## Which share of F replaced by O gives the mean nearest-neighbour distance we want for Ag2F (CdI2 type)

This search looks for the share of F replaced by O at which the mean nearest-neighbour distance of Ag2F (CdI2 type) hits 2.3520 Å to within 0.0020 Å, using SevenNet-l3i5 as implemented in SevenNet. Only 0, 25, 50, 75 and 100 % are available as settings for a run.

The first run, at 0 %, gives 2.5099 Å.

With the first run at an end of the range and its value too high, there is just one side left to search. Next in line is 50 %, giving 2.3820 Å.

Going further in the same direction, we run at 100 % and obtain 2.3447 Å.

The target lies between the results at 50 % and 100 %, so the next run is at 75 %, between the two. It gives 2.3507 Å.

That is within the tolerance, so the search ends here.